An effective hole mass of 0.877 mₑ, within 0.040 mₑ, was sought among 9 crystals that contain aluminium by calculating one candidate at a time with r2SCAN+rVV10 in the unnamed plane-wave code.

The following table gives the band gap of the candidates, taken from earlier calculations.

| candidate | band gap (eV) |
|---|---|
| ScAl2BiO6 (R3) | 3.4 |
| MgHfAl2O6 (R32) | 4.5 |
| AlGa4In3P8 (Pm) | 1.6 |
| Mg2AlAgS4 (I-42m) | 2.9 |
| CaHfAl2O6 (P4/mmm) | 2.6 |
| RbKAl2H8 (Cmmm) | 3.0 |
| AlB2N3 (Fmm2) | 3.4 |
| CaHfAl2O6 (R32) | 4.6 |
| Ga3AlN4 (P3m1) | 2.8 |

In the search, use was made of the tendency, seen in earlier results for crystals that contain aluminium, of a larger band gap to go mostly with a larger effective hole mass.

The search was begun with CaHfAl2O6 (R32), for which 0.954 mₑ was obtained. The target having been exceeded, MgHfAl2O6 was chosen for its smaller band gap of 4.5 eV. Its calculation gave 0.841 mₑ. With this, the sought crystal was found after two runs in total.